Target band gap within crystals that contain bromine

Goal: find which of 8 crystals that contain bromine has a band gap of 4.5 eV, within 0.1 eV. The band gap is calculated for one candidate at a time with PBE0 in Quantum ESPRESSO. These calculations use structures previously relaxed with r2SCAN.

The mean atomic mass is already known for every candidate and is listed below.

```
candidate,mean atomic mass (u)
K2BrClO6 (R3m),28.95
RbCdBr3 (P6_3mc),87.52
Cs3YBr6 (Fm-3m),96.71
RbCdBr3 (cubic perovskite),87.52
CsCdBr3 (cubic perovskite),97.01
CsRbCd2Br6 (Fm-3m),92.26
KBrO3 (R3m),33.40
RbCdBr3 (P6_3/mmc),87.52
```

In crystals that contain bromine, mean atomic mass is a useful guide, since earlier results mostly pair a higher mean atomic mass with a smaller band gap.

Starting with K2BrClO6: 6.6 eV.

The value lies above the target. A higher mean atomic mass is called for, and RbCdBr3 (P6_3mc), at 87.52 u, gives 4.5 eV.

Close enough to 4.5 eV, so this crystal is the one looked for.